We want to find the strain along [100] under uniaxial stress at which Si5Pb3 (Pmm2) has a volume per atom of 26.629 Å³, within 0.009 Å³. The runs are done with PBEsol, using the unnamed code. The calculations are limited to a fixed set of settings, namely -1, -0.5, 0, +0.5 and +1 %, and no values in between are available.

At 0 %, the starting point, the result is 26.556 Å³.

The value so far is too low. Since stretching a crystal usually gives it more volume, the next setting should lie on the side this indicates, and so we take +1 %, which gives 26.634 Å³. With this the target of 26.629 Å³ is reached within the tolerance, and the search ends after two runs.